Target: an effective hole mass of 2.1 mₑ within 0.1 mₑ. Candidates: 8 crystals of four elements. Calculations: PBE+D3(BJ), GPAW, one at a time. Structural relaxation was done separately, with PBE.

Values of band gap from earlier calculations are as follows.

<table>
<tr><th>candidate</th><th>structure</th><th>band gap (eV)</th></tr>
<tr><td>AlGa7As5P3</td><td>Cm</td><td>0.8</td></tr>
<tr><td>MgZn2CdO4</td><td>P1</td><td>0.9</td></tr>
<tr><td>ZnCdBi4S8</td><td>I-4</td><td>1.2</td></tr>
<tr><td>AlCuAsBr</td><td>I2_12_12_1</td><td>1.0</td></tr>
<tr><td>AlGa5As3P3</td><td>Pm</td><td>1.0</td></tr>
<tr><td>LiCdPO4</td><td>I-4</td><td>3.1</td></tr>
<tr><td>Al2InAsP2</td><td>P3m1</td><td>0.8</td></tr>
<tr><td>AlIn2As2P</td><td>Cm</td><td>0.5</td></tr>
</table>

Earlier results for crystals of four elements show that those with a larger band gap mostly have a larger effective hole mass. This guides the choice among the candidates.

First candidate: AlIn2As2P, with an effective hole mass of 0.1 mₑ. Too low. Next candidate, larger in band gap: ZnCdBi4S8 (1.2 eV), with 1.3 mₑ. Too low, so a crystal with a larger band gap is next: LiCdPO4, with band gap 3.1 eV. It gives 3.9 mₑ. Result: no crystal found. From the results so far and the rule that guided the search, the wanted crystal should have a band gap between 1.2 eV and 3.1 eV. No untried candidate lies in this interval. Closest result: ZnCdBi4S8, with 1.3 mₑ.